Among 12 point defects in crystals that contain scandium, we want one with a substitution energy of −2.5 eV, give or take 0.2 eV. The calculations use PBEsol in GPAW and treat one candidate per run. The table below lists the change in volume per atom of every candidate, as known from earlier calculations.

| candidate | crystal structure | defect | change in volume (%) |
|---|---|---|---|
| ScAuSi | P-6m2 | In-doped, cell of 24 atoms | 1.5 |
| YScAl4N6 | Cm | Ge-doped, cell of 36 atoms | 4.0 |
| ScIn3N4 | Pm-3m | Zr-doped, cell of 32 atoms | 1.5 |
| ScInN2 | P4/mmm | O-doped, cell of 32 atoms | 0.1 |
| Ba3Sc2S6 | I4/mmm | Sr-doped, cell of 33 atoms | −0.7 |
| ScFe2 | cubic Laves | Mg-doped, cell of 24 atoms | −0.5 |
| Sc3InN4 | Pmmm | Al-doped, cell of 32 atoms | −2.2 |
| SrScB4C4 | P4/m | Nb-doped, cell of 40 atoms | −1.3 |
| Mg16ScAl12 | I-43m | Sn-doped, cell of 29 atoms | 0.8 |
| ScAuSn | half-Heusler | As-doped, cell of 24 atoms | −0.7 |
| YScGaAu | P-43m | La-doped, cell of 32 atoms | 1.1 |
| NaScO2 | R-3m | Cd-doped, +4.5% biaxial strain in the (0001) plane, cell of 28 atoms | 1.6 |

In earlier results for point defects in crystals that contain scandium, the substitution energy has mostly been higher where the change in volume per atom is larger, so the change in volume per atom serves as a guide for picking candidates.

1. First up is Zr-doped ScIn3N4, with a result of 0.8 eV.
2. That is too high, so the next candidate has a smaller change in volume per atom: Sr-doped Ba3Sc2S6, with −0.7 %. It gives 0.4 eV.
3. The result is above the target. We move to a crystal with a smaller change in volume per atom, Al-doped Sc3InN4 at −2.2 %, and obtain −2.6 eV.

Its result is within the tolerance, so the search stops here with this crystal as the answer.